At which pressure does the lattice parameter c of CsPt2Se3 (R-3m) come to 19.44 Å, within 0.10 Å? The question is addressed by calculations with PBE, carried out in GPAW. Runs can be carried out at 0, 2, 4 and 6 GPa, and at no other settings.

At 0 GPa, the initial calculation yields 21.84 Å. It is known that pressure usually shortens the lattice parameters. With the current value too high, the search therefore continues at 2 GPa, where the result is 20.69 Å. The last two runs, joined by a straight line, point to roughly 4.2 GPa. Since 4 GPa is the nearest setting available, it is calculated next and gives 19.99 Å. Drawing a straight line through the two most recent results puts the target near 5.6 GPa. The closest setting that can be used, 6 GPa, yields 19.47 Å. The result is close enough to the target value of 19.44 Å, so the search ends after four runs.